The question is at which pressure the volume per atom of WGe2 (I4/mmm) comes to 14.83 Å³, within 0.02 Å³. The runs use r2SCAN in GPAW. Runs are possible only at 0, 1.5, 3 and 4.5 GPa.

The search starts at 1.5 GPa. The result is 14.94 Å³.
Result so far: too high. From physics, pressure lowers the volume per atom. The search therefore continues with 4.5 GPa, which gives 14.73 Å³.
From the last two runs, a straight line puts the target at about 3.1 GPa. At 3 GPa, the closest setting, the run gives 14.83 Å³.
The target 14.83 Å³ is met within the tolerance. The search ends here.